**Strain along [0001] under uniaxial stress as a route to a target volume per atom in CdTe (P3_121)**

For CdTe (P3_121), the aim is a volume per atom of 29.99 Å³, within 0.01 Å³, and the strain along [0001] under uniaxial stress needed for it is sought through calculations with PBEsol in GPAW. Runs could be performed at -1.5, -1, -0.5 and 0 % and at no other settings.

At 0 %, the first run yields 30.05 Å³. The value so far was too high. Since stretching a crystal usually gives it more volume, the next run moved to -0.5 %, which gave 30.02 Å³. A straight line through the last two runs reaches the target at about -1.00 %. The nearest available setting is -1 %, which gives 29.99 Å³. Since this is within the tolerance of the target value, the search was complete after three runs.